Biaxial strain in the (001) plane needed for a given volume per atom in La4SeSO4 (P2/m)

Calculations with PBE, run in SIESTA 5.4.2, were used to find the biaxial strain in the (001) plane that brings the volume per atom of La4SeSO4 (P2/m) to 21.22 Å³, allowing a deviation of 0.04 Å³. Calculations for this entry are available only at 0, +1.2, +2.4 and +3.6 %.

The opening run is made at 0 % and comes out at 20.63 Å³. So far the result is too low. It is known that stretching a crystal usually gives it more volume, so +2.4 % is the natural next step, and it gives 21.20 Å³. This meets the target of 21.22 Å³ within the tolerance, and the search is complete.